**Finding a target longitudinal speed of sound among crystals of three elements**

We have 14 crystals of three elements. We want one whose longitudinal speed of sound is 7.444 km/s, give or take 0.200 km/s. The longitudinal speed of sound comes from PET-OMat-S calculations in UPET, one crystal after another. The table lists the mean nearest-neighbour distance for each candidate. These values come from earlier calculations.

| candidate | structure | mean nearest-neighbour distance (Å) |
|---|---|---|
| MgNbPt2 | P4/mmm | 2.801 |
| InFe3C | Pm-3m | 2.085 |
| TiAl2Ag | P4/mmm | 2.813 |
| Li3FeN2 | Ibam | 2.021 |
| TaW2Mo | C2/c | 2.773 |
| ZrNbN2 | C2/m | 2.229 |
| Ag3Au2Pt | C2 | 2.877 |
| TiCuAg | P3m1 | 2.699 |
| Al3FeNi4 | Cmmm | 2.479 |
| SnPb3S4 | Cmmm | 2.966 |
| TaNbN2 | Cmc2_1 | 2.236 |
| Na5Br2Cl3 | Immm | 2.873 |
| TaNbCo6 | P4/mmm | 2.572 |
| Ni3RuSi8 | C2/m | 2.361 |

For crystals of three elements, a larger mean nearest-neighbour distance mostly means a lower longitudinal speed of sound. We use this to choose the next candidate.

1. We calculate Al3FeNi4 first. It gives 6.036 km/s.
2. This is too low. So the next crystal should have a smaller mean nearest-neighbour distance. We take ZrNbN2, with mean nearest-neighbour distance 2.229 Å. It gives 7.190 km/s.
3. Since the result is too low, we choose a crystal with a smaller mean nearest-neighbour distance. This is InFe3C, at 2.085 Å. Its result is 5.489 km/s.
4. InFe3C breaks the rule of thumb. Its result moved away from the target. Clearly mean nearest-neighbour distance is not the only factor. We go on. Since the result is too low, we choose a crystal with a smaller mean nearest-neighbour distance. This is Li3FeN2, at 2.021 Å. Its result is 7.598 km/s.

The result is within the tolerance of the target. We have found the crystal.